I want to find, among 8 crystals of space group I4mm, one with a maximum zone-centre phonon frequency without LO shift of 198.01 cm⁻¹, within 20.00 cm⁻¹. I compute the candidates one after another with PBEsol in VASP.

Known values of the bulk modulus, from earlier calculations, for each candidate:

```
candidate  bulk modulus (GPa)
YZnPt                     113
AlNiPt                    207
HfTaNbC3                  307
AlCoRu                    214
YCdPt                     102
NaIrSi3                   104
YVAl6                      96
TaNbVC3                   320
```

I guide the choice by a trend seen in earlier results for crystals of space group I4mm: those with a higher bulk modulus mostly have a higher maximum zone-centre phonon frequency without LO shift.

I start with AlNiPt. Its maximum zone-centre phonon frequency without LO shift comes out as 334.65 cm⁻¹.

The value is above the target. I move to YZnPt, whose bulk modulus is lower (113 GPa), and obtain 217.54 cm⁻¹.

With this crystal the target is met, and I end the search after two runs.